The mean nearest-neighbour distance of RbMo3Te3 (P6_3/m) as a function of thickness of a film with (0001) faces

This section reports on a search for the thickness of a film with (0001) faces at which RbMo3Te3 (P6_3/m) attains a mean nearest-neighbour distance of 2.8107 Å, with a tolerance of 0.0030 Å. All runs use PET-OMAD-S in UPET. Calculations can be carried out only at the following settings: 4.6, 6.9, 9.1 and 11.4 Å.

The initial run was made at 4.6 Å and produced 2.7662 Å.

The starting setting was the most extreme one available. Its value fell short of the target. Settings on the far side do not exist, so the search moved the other way. With 9.1 Å, the value is 2.8127 Å. This value agrees with the target of 2.8107 Å within the tolerance, and the search ends here.